Calculations with PBE in Quantum ESPRESSO 7.5 are used to find the biaxial strain in the (001) plane at which the mean nearest-neighbour distance of Ba2I2O (Ibam) comes to 2.956 Å, allowing a deviation of 0.003 Å. Only the settings -2.25, -1.5, -0.75 and 0 % are accessible to calculation.

A first calculation at -1.5 % yields 2.951 Å. The next run uses 0 % and gives 2.978 Å. This setting was chosen because the value so far was too low, and stretching a crystal usually moves its atoms apart. As -1.5 % and 0 % give results on opposite sides of the target, the next run is placed between them, at -0.75 %. Its result is 2.964 Å. Between the adjacent settings -1.5 % and -0.75 % the result passes the target of 2.956 Å, yet neither falls within the tolerance. Interpolating linearly gives about -1.21 % as the point where the target would be reached. Of the two, -1.5 % comes closest, at 2.951 Å.